## Finding the biaxial strain in the (10-10) plane that gives Al4GaSb3P2 (R3m) the right mean nearest-neighbour distance

To settle which biaxial strain in the (10-10) plane yields a mean nearest-neighbour distance of 2.470 Å for Al4GaSb3P2 (R3m), within 0.001 Å, a series of PBEsol calculations was run in VASP. Runs are available at -2.25, -1.5, -0.75 and 0 % and at no other settings.

Starting at -1.5 %, the calculation returns 2.478 Å. So far the result is too high. Physics offers a guide here: stretching a crystal usually moves its atoms apart. Following that hint, the next run uses -2.25 % and yields 2.470 Å. The result of 2.470 Å at -2.25 % lies within the tolerance, so the search stops here.